This section determines the share of In replaced by Al for which the bulk modulus of In4BP5 (Cm) is 76.10 GPa within 2.00 GPa. All runs use SevenNet-0 in SevenNet 0.13.0. Runs are available at 25, 50, 75 and 100 % and at no intermediate or further settings.

A first run at 50 % results in 82.02 GPa.
Too high a value was obtained. With only one run the direction is unknown, so a second one is done at 25 %. It gives 71.16 GPa.
No available setting meets the target. The neighbouring settings 25 % and 50 % give results on either side of 76.10 GPa, both outside the tolerance. 25 % comes closest with 71.16 GPa, and linear interpolation places the target at about 36 %.